Identification of a crystal with a given electron–phonon coupling constant among crystals that contain germanium

The search concerned 12 crystals that contain germanium. An electron–phonon coupling constant of 0.24, with a tolerance of 0.02, was to be found, and the candidates were calculated one at a time at the PBEsol level with the unnamed code. For each candidate, the Drude plasma energy was determined in earlier calculations. These values are listed in the following table.

| candidate | structure | Drude plasma energy (eV) |
|---|---|---|
| LaRhGe3 | I4mm | 3.92 |
| WMoSiGe | Pmm2 | 3.42 |
| SrMg2InGe | I4mm | 4.15 |
| LaGe2 | I4_1/amd | 4.43 |
| W2Si3Ge | Amm2 | 2.75 |
| HfNbGe2 | P4/mmm | 4.32 |
| TiRu2Ge | P4/mmm | 3.48 |
| TaRuGe | P4/nmm | 4.30 |
| TiGe | Cmcm | 2.73 |
| NbRuGe | P-6m2 | 5.52 |
| NbWSi3Ge | P4mm | 3.66 |
| CaCu2Ge2 | I4/mmm | 6.04 |

In earlier results for crystals that contain germanium, candidates with a higher Drude plasma energy mostly showed a larger electron–phonon coupling constant as well. The search is directed accordingly. A first calculation for LaRhGe3 gave 0.34. The value exceeds the target. Accordingly, TiRu2Ge, whose Drude plasma energy is lower at 3.48 eV, was calculated next and yielded 0.29. A linear estimate from the last two results placed the target at a Drude plasma energy of about 3.04 eV. The nearest candidate left was W2Si3Ge (2.75 eV), which gave 0.11. A linear estimate from the last two results indicated a Drude plasma energy of about 3.28 eV. The nearest remaining candidate, WMoSiGe (3.42 eV), yielded 0.24. The target of 0.24 is thus met within the tolerance, and the search is concluded after four runs.